### Searching over the biaxial strain in the (001) plane to reach a target band gap for SnSiO4 (Cmmm)

The task was to find the biaxial strain in the (001) plane that brought the band gap of SnSiO4 (Cmmm) to 1.58 eV, within 0.02 eV. Each run was a PBE calculation done in FLEUR MaX-R8.1. We restricted ourselves to -1.5, -0.75, 0, +0.75 and +1.5 %, because no calculations could be carried out at any other setting.

We started at 0 % and got 1.80 eV. The result was too high. With only one point we could not know which way to go, so a second run at −0.75 % followed. It gave 1.92 eV. The last two runs defined a straight line, which met the target at about +1.38 %. We chose +1.5 % as the nearest setting, and it gave 1.59 eV. The value lay within the tolerance, and the search was complete after three runs.